For Al2SeS (P-6m2), we searched for the biaxial strain in the (0001) plane yielding a band gap of 1.941 eV within 0.007 eV, with each run calculated at the HSE06@PBE level in GPAW 26.7.0. Structural relaxation preceded these calculations and was done with PBE+D3(BJ). Runs can be carried out only at 0, +0.75, +1.5 and +2.25 %, with no intermediate settings.

The first run, at 0 %, gives 1.991 eV.

With the first run placed at one end of the range of settings and its result too high, all remaining candidates lie on a single side. Among them, +0.75 % comes next, and it gives 1.943 eV. This agrees with the target of 1.941 eV within the tolerance, and the search therefore ends here.